Finding a target ionisation energy within films with (010) faces that contain arsenic

Which of 9 films with (010) faces that contain arsenic has an ionisation energy of 5.16 eV, within 0.04 eV? I calculate the ionisation energy with HSE06 in VASP, one candidate at a time. The calculations start from structures previously relaxed with PBEsol. The table gives the band gap of each candidate, taken from earlier calculations.

| candidate | crystal structure | film | band gap (eV) |
|---|---|---|---|
| AlGa2AsP2(010) | Cm | 7.8 Å | 1.907 |
| Al2B2SbAs3(010) | Cm | 9.3 Å | 1.102 |
| Al4AsP3(010) | Cm | 3.9 Å | 2.897 |
| In3Sb2As(010) | Imm2 | 20.3 Å | 0.810 |
| Al5InAs6(010) | Cm | 12.2 Å | 1.609 |
| CdAs(010) | – | 8 Å, As at the surface | 1.269 |
| In3SbAsP(010) | Imm2 | 10.9 Å | 1.191 |
| Al3InBi3As(010) | Cm | 8.9 Å | 1.087 |
| Cd2BiAs(010) | – | 8 Å, Bi at the surface | 0.715 |

I chose candidates with this in mind: among films with (010) faces that contain arsenic, earlier results show that the ionisation energy is mostly higher where the band gap is larger.

1. My first calculation is for Al4AsP3(010) and gives 6.42 eV.
2. Since the value is above the target, I choose Al5InAs6(010), whose band gap is smaller at 1.609 eV. Its result is 5.71 eV.
3. Too high, so next comes Al3InBi3As(010) with a smaller band gap of 1.087 eV, giving 4.81 eV.
4. Drawing a straight line through the last two results, I expect the target at a band gap of about 1.290 eV. CdAs(010), with 1.269 eV, is nearest and gives 4.93 eV.

I am ending the search without a match. From the results so far and the rule that guided the search, the crystal I want should have a band gap between 1.269 eV and 1.609 eV, but none of the untried candidates falls in that range. The closest result was that of CdAs(010), at 4.93 eV.